The task is to find the biaxial strain in the (001) plane at which Zr3Hf2O10 (I4/mmm) has a density of 7.65 g/cm³, within 0.02 g/cm³. The calculations are carried out with MACE-MPA-0 in MACE 0.3.16. The set of available settings is limited to 0, +1.2, +2.4 and +3.6 %.

A first run at 0 % yields 7.80 g/cm³.

Our value is too high. It is known that stretching a crystal usually lowers its density, so the search continues with +2.4 %. This gives 7.49 g/cm³.

A linear estimate from the last two runs puts the target at about +1.2 %. The nearest setting we can use is +1.2 %, giving 7.65 g/cm³.

This result is close enough to the target, so no further runs are needed.

The following table gathers the runs described above, listed in the order they were done.

```
strain (%)  density (g/cm³)
0                      7.80
2.4                    7.49
1.2                    7.65
```